### Finding a crystal with a chosen electron affinity among sheets that contain selenium

The aim is to find, among 10 sheets that contain selenium, one whose electron affinity comes to 5.19 eV, within 0.05 eV. I ran PBE in Quantum ESPRESSO for one candidate at a time. All structures come from an earlier relaxation with PBE+D3(BJ), and I used them as they were. Here are the candidates with their band gap, as found in earlier calculations:

```
candidate,form,band gap (eV)
HfSeS,2 layers,0.7
WMoSe4,2 layers,1.2
InSe,3 layers,0.8
WSe2,2 layers,1.3
Bi2TeSe2,2 layers,0.7
PtSe2,single layer,1.3
MoSeS,4 layers,0.7
BiSbTeSe2,3 layers,0.5
ZrTeSe,2 layers,0.3
Bi2Se3,2 layers,0.5
```

I chose candidates using a trend from earlier results for sheets that contain selenium. Within this group, a larger band gap is mostly accompanied by a smaller electron affinity.

I calculated Bi2Se3 first. The result was 5.08 eV. Since the result was too low, the next candidate needed a smaller band gap. I chose ZrTeSe, with 0.3 eV, and got 5.21 eV. That matches the target of 5.19 eV within the tolerance, which makes this crystal the one sought. The search took two runs.